At which biaxial strain in the (001) plane does the band gap of GeO2 (Pbcn) reach 1.552 eV, within 0.020 eV? Calculations with PBEsol in SIESTA 5.4.2 answer this. We can run at -1.5, -0.75, 0, +0.75 and +1.5 %. No other settings are possible.

The search begins with a run at 0 %, which gives 1.463 eV. This lies below the target. A second run at −1.5 % should show which way to go. It yields 1.650 eV. A straight line through the last two runs reaches the target at about −0.71 %. The nearest available setting is −0.75 %. It gives 1.557 eV. The tolerance is met, so the search ends. It took three runs in total.